The target is a band gap of 3.76 eV for BaZrO3 (cubic perovskite), with an accepted deviation of 0.01 eV. The required share of Ba replaced by Sr is found from a series of r2SCAN calculations in the unnamed code. The crystal structures used here had been relaxed beforehand with PBE. No setting other than 0, 25, 50, 75 and 100 % can be used in a run.

A first calculation at 25 % yields 3.72 eV.
With the value too low and the direction unknown, the next run is placed at 75 %, where 3.81 eV is found.
From a linear estimate based on the last two results, the target is expected near 47 %. The closest setting that can be used is 50 %, where 3.76 eV is obtained.
This result is accepted as within the tolerance, and the search is concluded.